**The longitudinal speed of sound of crystals of space group P-62m: locating a target value**

The question to be answered is which of 12 crystals of space group P-62m has a longitudinal speed of sound of 3.057 km/s, within 0.090 km/s. The longitudinal speed of sound is calculated for one candidate at a time with SevenNet-0 in SevenNet.

The mean nearest-neighbour distance of each candidate is known from earlier calculations and is listed in the table below.

| candidate | mean nearest-neighbour distance (Å) |
|---|---|
| Ti3Co3Si2Ge | 2.42 |
| LaFeGe | 2.73 |
| YCdPd | 2.90 |
| ScNiGe | 2.58 |
| Zr10Al3As3 | 2.79 |
| LiCuSi | 2.46 |
| Lu5Sc3Te | 3.15 |
| Ni6Si2Ge | 2.36 |
| ThCs2F6 | 2.51 |
| HfFePb | 2.75 |
| CaAgP | 2.77 |
| ZrNiSn | 2.70 |

Among crystals of space group P-62m, a larger mean nearest-neighbour distance has mostly been found to go with a lower longitudinal speed of sound. The choice of candidates is guided accordingly. The first candidate chosen is CaAgP. Its longitudinal speed of sound is calculated as 4.504 km/s. Since the result exceeds the target, the next candidate should have a larger mean nearest-neighbour distance. Lu5Sc3Te is chosen (3.15 Å), and 3.097 km/s is obtained. This crystal is therefore the one sought, and the search is ended.